Finding the strain along [0001] under uniaxial stress that gives Ti4C3 (R3m) a target transverse strain

I wanted to find the strain along [0001] under uniaxial stress at which the transverse strain of Ti4C3 (R3m) reaches -0.34 %, within 0.06 %, using GFN1-xTB calculations in tblite 0.8.0. Calculations can be carried out at -2, -1, +1 and +2 % and at no other setting.

I began with a run at -1 %, which gave 0.31 %. The value so far is too high. Since a crystal that is stretched in one direction usually shrinks across it, I moved to +2 %, which gave -0.58 %. The linear estimate from the two latest runs is +1.2 %. Taking the nearest setting, +1 %, I obtained -0.30 %. The result lies within the tolerance of the target, so no further runs are needed.

I summarize the runs in the table that follows, keeping the order in which they were run.

<table>
<tr><th>strain (%)</th><th>transverse strain (%)</th></tr>
<tr><td>-1</td><td>0.31</td></tr>
<tr><td>2</td><td>-0.58</td></tr>
<tr><td>1</td><td>-0.30</td></tr>
</table>